Volume per atom of InCuSn (I4mm) as a function of pressure

This entry tracks a search over pressure for InCuSn (I4mm). The target is a volume per atom of 20.77 Å³ within 0.05 Å³, and each run uses PBE in VASP. We can run at 0, 1, 2 and 3 GPa, with nothing in between.

A first run is made at 0 GPa and gives 21.54 Å³. Current result is too high, and pressure lowers the volume per atom. That points to 2 GPa, which comes out at 20.80 Å³. This meets the tolerance. Search finished.